### Finding the biaxial strain in the (0001) plane at which WN (P6_3/mmc) has the mean nearest-neighbour distance we want

The goal is a mean nearest-neighbour distance of 2.1687 Å for WN (P6_3/mmc), within 0.0010 Å. We look for the biaxial strain in the (0001) plane that gives it. The runs use PET-OMat-S in UPET 0.3.1. The catch is that runs exist for -4.5, -3, -1.5 and 0 % and for nothing in between.

We start at 0 %. The result is 2.1847 Å. The value came out too high. What we know is that stretching a crystal usually moves its atoms apart. So -1.5 % is the sensible next step. It gives 2.1768 Å. Use the last two points for a linear estimate. That gives about -3.0 %. The available setting nearest to it is -3 %, with 2.1691 Å. That is close enough to the target. The search took three runs.